One candidate at a time, PBEsol calculations in Quantum ESPRESSO give the formation energy of 13 crystals that contain titanium, until one reaches -0.6120 eV/atom within 0.1000 eV/atom. The candidates, with their known mean atomic mass:

```
candidate   structure  mean atomic mass (u)
HfTi2C2N        P-3m1                  52.0
MgTiCdSnO6         R3                  39.9
TiIr3O8          C2/m                  62.7
TiSiN2O            Cc                  24.0
TiWTe8           P422                 125.3
ZrTiMn2O6          R3                  34.5
TiAuPd           Cmme                 117.1
TiTaMoP3         P3m1                  69.6
ZrHfTi2O8          Cm                  41.1
HfTiO4           Pmmn                  48.4
TiPdGe          P-62m                  75.6
BaTiS3           P4mm                  56.3
Ti3Si2         P4/mbm                  40.0
```

Earlier results for crystals that contain titanium show that those with a higher mean atomic mass mostly have a higher formation energy, which guides the choice. The search begins with HfTi2C2N, at -1.2706 eV/atom. Too low, so we move to a higher mean atomic mass: TiTaMoP3, with 69.6 u, gives -0.9803 eV/atom. This is too low, so a crystal with a higher mean atomic mass is next: TiPdGe, at 75.6 u. It gives -0.7548 eV/atom. Since the value falls short of the target, TiAuPd follows, with a higher mean atomic mass (117.1 u) and a result of -0.5984 eV/atom. The result is within tolerance, and the search ends with this crystal after four runs.